## Selecting one of the crystals that contain cadmium by its transverse speed of sound

Which of 10 crystals that contain cadmium has a transverse speed of sound of 1.61 km/s, within 0.01 km/s? To answer this, we calculate the transverse speed of sound of one candidate after another with PET-OMat-S in UPET 0.3.1. Earlier work has established the volume per atom of all candidates. The values are as follows.

| candidate | structure | volume per atom (Å³) |
|---|---|---|
| Zn2Cd2Te3Se | Pmm2 | 31.20 |
| HgCdTe2 | R3m | 36.70 |
| CdS | wurtzite | 26.17 |
| Mg6CdTe4Se3 | R3m | 31.42 |
| Zn2CdHg3Te3S3 | Cm | 29.25 |
| Cd3Te2Se | Imm2 | 34.09 |
| Cd6Te3SeS2 | P31m | 31.69 |
| CdNiTe2 | R-3m | 23.35 |
| Cd3Mo | Cu3Au type | 19.06 |
| ErYZnCd | F-43m | 24.43 |

For crystals that contain cadmium, earlier results indicate that the transverse speed of sound is mostly lower where the volume per atom is larger. The choice of candidate is guided accordingly. We begin with Zn2CdHg3Te3S3, for which the calculation gives 1.66 km/s. Since the value is too high, the next candidate should have a larger volume per atom. We choose Zn2Cd2Te3Se (31.20 Å³), which gives 1.81 km/s. The result for Zn2Cd2Te3Se does not follow the expected tendency, moving away from the target. We conclude that the volume per atom is not all that counts and carry on. As the result is too high, we proceed to Cd3Te2Se, whose volume per atom of 34.09 Å³ is larger. The calculation gives 1.60 km/s. The value is within the tolerance of the target, and this crystal is the one sought.